Candidates are taken from 8 crystals of space group P3m1 that contain bromine and calculated one by one with Elk 10.4.9 at the LDA level, until one has a minimum direct gap within 0.1 eV of 3.0 eV. Input structures: relaxed with PBE+D3(BJ).

Known values of mean atomic mass for all candidates:

```
candidate   mean atomic mass (u)
Zn2BrCl3                   52.84
Mg2BrCl3                   39.14
Ca2BrCl3                   44.40
Cd2BrCl3                   68.51
MgIBr                      77.04
AgSbBr4                    91.54
Mg2IBr3                    69.20
Li2CuBr2Cl                 45.45
```

Trend used for selection, valid for crystals of space group P3m1 that contain bromine: a higher mean atomic mass usually goes with a smaller minimum direct gap, according to earlier results. Candidate 1: Ca2BrCl3, result 4.9 eV. The value is too high. MgIBr, whose mean atomic mass is higher at 77.04 u, is calculated next and gives 3.0 eV. Search complete: this crystal meets 3.0 eV.